# LiInO2 (P4/nmm): minimum direct gap against biaxial strain in the (001) plane

The biaxial strain in the (001) plane is sought at which LiInO2 (P4/nmm) has a minimum direct gap of 1.211 eV, with a tolerance of 0.004 eV. Calculations with LDA in SIESTA decide the question. The set of permitted settings is restricted to -1.5, -0.75, 0, +0.75 and +1.5 %.

The search begins at 0 %, where the value obtained is 1.254 eV. Too high. With one point the direction is undetermined, so the next run is at +1.5 %: 1.295 eV.

A straight line through the two most recent runs puts the target at roughly -1.57 %. The next run uses -1.5 %, the closest possible setting, and yields 1.211 eV. With this result the target of 1.211 eV is reached within the tolerance, and the search stops.

All runs described above are listed below in the order in which they were made.

```
strain (%)  minimum direct gap (eV)
0                             1.254
1.5                           1.295
-1.5                          1.211
```